**A target transverse speed of sound among crystals of space group Pmm2**

Which of 8 crystals of space group Pmm2 has a transverse speed of sound of 4.2 km/s, within 0.1 km/s? To find out, we run PET-OMat-S calculations in UPET, one candidate per run. Here is the mean nearest-neighbour distance for every candidate, taken from earlier calculations:

| candidate | mean nearest-neighbour distance (Å) |
|---|---|
| Ta3Nb3C2N4 | 2.228 |
| GaIn3SbP3 | 2.540 |
| TaVMo2P4 | 2.449 |
| Mg2Zn2Te3S | 2.572 |
| Mg2Cd2Te3S | 2.674 |
| AlIn5As4P2 | 2.562 |
| Mg2Hg2Te3S | 2.679 |
| CoRhRu2 | 2.601 |

Earlier results for crystals of space group Pmm2 show that those with a larger mean nearest-neighbour distance mostly have a lower transverse speed of sound, so we use that to choose. The first candidate is GaIn3SbP3, and it gives 2.4 km/s. This undershoots. The search turns to Ta3Nb3C2N4, whose mean nearest-neighbour distance is smaller at 2.228 Å. The result is 4.2 km/s. So the search is over, since this crystal is the one being looked for.